At what share of Ba replaced by Sr does the lattice parameter a of Ba2H3Se6N (P-62m) come to 8.411 Å, within a tolerance of 0.010 Å? Calculations with PET-MAD-S 1.6+D3(BJ) in UPET 0.3.1 are used to find out. For this question the available runs cover 0, 25, 50, 75 and 100 % only.

Starting at 100 %, the calculation gives 8.356 Å. The opening run sat at the end of the available range and fell short of the target. Only one direction is left to try, so 75 % follows, with a result of 8.418 Å. This meets the target of 8.411 Å within the tolerance, and the search is complete. Exactly 8.411 Å would correspond, by interpolation between the runs, to about 77.8 %.